For TaCu3S4 (P-43m), the band gap depends on the share of S replaced by Se. The aim is to find the setting that gives 2.09 eV within a tolerance of 0.02 eV, and r2SCAN calculations in GPAW 26.7.0 are used for this. Prior to these calculations, each crystal structure was relaxed with PBEsol. Calculations can be carried out at the following settings only: 0, 25, 50, 75 and 100 %.

The first run, at 100 %, gives 1.75 eV.

A result that is too low was obtained at the extreme setting used first. Hence only the settings on the remaining side need be considered. With 75 %, the value 1.78 eV is found.

The change was in the right direction but too small. A run at 50 %, further along, yields 1.85 eV.

The last step went in the right direction but not far enough, so the setting is moved further, to 25 %. This gives 1.97 eV.

The target has been approached but not reached. Continuing in the same direction, 0 % is chosen, and 2.08 eV is obtained.

The result agrees with the target within the tolerance, so the search is stopped after five runs.